# Setting the ionisation energy of GaAlAs2 (Pmn2_1) by adjusting the thickness of a film with (100) faces

Using PBE in the unnamed code, we look for the thickness of a film with (100) faces that brings the ionisation energy of GaAlAs2 (Pmn2_1) to 5.21 eV, within 0.01 eV. Only the settings 6.1, 8.1, 10.1 and 12.2 Å are available for runs.

We start at 8.1 Å, which gives 5.17 eV.

That falls short of the target. To find out which way to go, we add a run at 12.2 Å, and it gives 5.12 eV.

The last step went the wrong way, so the next run is at 6.1 Å, on the other side. It gives 5.21 eV.

The result lies within the tolerance, which ends the search after three runs.